## Finding the biaxial strain in the (010) plane that gives Ge2Sb2Se5 (Cm) a chosen volume per atom

The task is to find the biaxial strain in the (010) plane at which Ge2Sb2Se5 (Cm) has a volume per atom of 26.256 Å³, within 0.060 Å³, using r2SCAN in VASP 6.6.1. The choice is limited to -0.8, 0, +0.8 and +1.6 %, since runs are possible only there.

At 0 %, the first run gives 26.663 Å³. The value so far is too high. Since stretching a crystal usually gives it more volume, the next setting is -0.8 %, which gives 26.249 Å³. The result is within the tolerance, and no further run is needed. Between the runs, exactly 26.256 Å³ corresponds to about -0.786 %.